**Tuning the lattice parameter c of HfSn3O8 (Pmmm) by pressure**

The target is a lattice parameter c of 7.161 Å for HfSn3O8 (Pmmm), with a tolerance of 0.003 Å. The setting varied is pressure, and each point is calculated with PET-OMAD-S+D3(BJ) in UPET. No settings other than 0, 1.5, 3, 4.5 and 6 GPa can be run.

Starting from 0 GPa gives 7.194 Å. Because pressure usually shortens the lattice parameters, a value that is too high points to 3 GPa as the next setting. That run gives 7.160 Å. This meets the target within the tolerance, which ends the search. Interpolation between the runs puts the exact value of 7.161 Å at about 2.91 GPa.